### Finding the biaxial strain in the (0001) plane that gives GaN (wurtzite) the wanted band gap

This search looks for the biaxial strain in the (0001) plane that brings the band gap of GaN (wurtzite) to 1.145 eV, within 0.030 eV, using PBE in VASP. Runs are possible only at 0, +1.5, +3 and +4.5 %.

The first run, at 0 %, gives 1.712 eV.
Result too high at the extreme setting used first. Only one side is left to try, starting with +3 %: 1.333 eV.
A linear estimate from the last two runs points to about +4.5 %. The closest available setting, +4.5 %, gives 1.132 eV.
The search ends with this run, as the result lies within the tolerance.

All runs above, in order of execution:

| strain (%) | band gap (eV) |
|---|---|
| 0 | 1.712 |
| 3 | 1.333 |
| 4.5 | 1.132 |